**Which of the point defects in crystals that contain phosphorus has the wanted change in volume per atom**

This search covers 13 point defects in crystals that contain phosphorus. The target change in volume per atom is -3.1 %, with a tolerance of 0.2 %. One candidate at a time is calculated with PBEsol, using CP2K. We already have the distance to the site's neighbours of each candidate from earlier calculations. The values are as follows.

```json
[
  {"candidate": "ZnSnP2", "crystal structure": "I-42d", "defect": "B-doped, cell of 40 atoms", "mean distance to neighbours (Å)": 2.0478},
  {"candidate": "Ta2Nb4AsP5", "crystal structure": "Imm2", "defect": "25% Zr", "mean distance to neighbours (Å)": 2.6258},
  {"candidate": "TaNb3As2P2", "crystal structure": "Pmm2", "defect": "25% S", "mean distance to neighbours (Å)": 2.5412},
  {"candidate": "GaIn4SbP4", "crystal structure": "R3m", "defect": "O-doped, cell of 30 atoms", "mean distance to neighbours (Å)": 2.2519},
  {"candidate": "Al4Sb3P", "crystal structure": "Cm", "defect": "16.7% Te", "mean distance to neighbours (Å)": 2.7579},
  {"candidate": "Al2AsP", "crystal structure": "P-4m2", "defect": "Ge-doped, cell of 32 atoms", "mean distance to neighbours (Å)": 2.4581},
  {"candidate": "CdHgPI", "crystal structure": "Pmm2", "defect": "12.5% Al", "mean distance to neighbours (Å)": 2.3504},
  {"candidate": "Nb3AsP2", "crystal structure": "C2", "defect": "25% Si", "mean distance to neighbours (Å)": 2.5854},
  {"candidate": "AlP", "crystal structure": "zinc blende", "defect": "Sb-doped, cell of 54 atoms", "mean distance to neighbours (Å)": 2.5816},
  {"candidate": "CaCuP", "crystal structure": "P6_3/mmc", "defect": "Si-doped, cell of 24 atoms", "mean distance to neighbours (Å)": 2.3262},
  {"candidate": "CdGeP2", "crystal structure": "I-42d", "defect": "Te-doped, cell of 40 atoms", "mean distance to neighbours (Å)": 2.7618},
  {"candidate": "AlIn2AsP2", "crystal structure": "P3m1", "defect": "Te-doped, cell of 24 atoms", "mean distance to neighbours (Å)": 2.8442},
  {"candidate": "NaSrIn3P4", "crystal structure": "P-43m", "defect": "Hg-doped, cell of 36 atoms", "mean distance to neighbours (Å)": 2.5537}
]
```

Earlier results for point defects in crystals that contain phosphorus show a pattern. Those with a larger distance to the site's neighbours mostly have a larger change in volume per atom. This guides our choice among them.

The first crystal tried is Si-doped CaCuP. The result is 1.2 %.

The value is too high. We therefore choose a crystal with a smaller distance to the site's neighbours. That crystal is B-doped ZnSnP2, with 2.0478 Å. It gives -4.1 %.

The value is too low. We therefore choose a crystal with a larger distance to the site's neighbours. That crystal is O-doped GaIn4SbP4, with 2.2519 Å. It gives -2.4 %.

The guiding rule and the results so far point to a distance to the site's neighbours between 2.0478 Å and 2.2519 Å. Among the untried candidates, none falls in this interval. The search therefore ends here. Of all the results, O-doped GaIn4SbP4's value of -2.4 % came closest.